# Finding the strain along [001] under uniaxial stress at which InTe (I4/mcm) reaches a target reflectance at 589 nm

For InTe (I4/mcm), the aim is to find the strain along [001] under uniaxial stress at which the reflectance at 589 nm comes to 38.6 %, within 0.1 %, using r2SCAN (shifted to the HISS gap) calculations in VASP. Within this work, runs are possible at 0, +0.8, +1.6 and +2.4 % and at no other settings.

Starting at 0 %, the calculation gives 39.3 %. A value that is too high at an end of the range leaves just one direction to go. So the search moves to +1.6 %. This run gives 38.6 %. Here the tolerance is met, and the search stops after two runs in total.